**Finding a wanted minimum direct gap among crystals that contain copper**

The task is to find, among 9 crystals that contain copper, one with a minimum direct gap of 1.52 eV, to within 0.05 eV. Each candidate needs its own LDA calculation in Quantum ESPRESSO. The crystal structures were relaxed with PBEsol before these calculations. The table below lists the mean atomic mass of every candidate, which is already known.

| candidate | mean atomic mass (u) |
|---|---|
| Rb6CuAuO2 (P-6m2) | 80.5 |
| ZnCu2SiS4 (I-4) | 43.6 |
| CuI (zinc blende) | 95.2 |
| CuBr (wurtzite) | 71.7 |
| AlGaCu2Se4 (I-4) | 67.5 |
| CdCu2SiTe4 (I-42m) | 97.2 |
| CuScO2 (R-3m) | 35.1 |
| TiCdCu2S4 (I-42m) | 52.0 |
| CuBr (zinc blende) | 71.7 |

We pick candidates with a simple rule that holds for crystals that contain copper: a higher mean atomic mass usually comes with a smaller minimum direct gap.

Rb6CuAuO2 comes first, with a minimum direct gap of 1.05 eV. Too low, so you choose AlGaCu2Se4, whose mean atomic mass is lower at 67.5 u. The calculation gives 0.41 eV. The rule of thumb fails for AlGaCu2Se4, whose result lies further from the target. Other factors besides the mean atomic mass matter, and the search continues. Since the value falls short of the target, CuScO2 comes next, with a lower mean atomic mass of 35.1 u. It gives 2.17 eV. The last two points suggest, on a straight line, a mean atomic mass of roughly 47.1 u. Among the remaining crystals ZnCu2SiS4 is closest, at 43.6 u. Its result is 1.54 eV. That matches the target of 1.52 eV, and the search ends after four runs.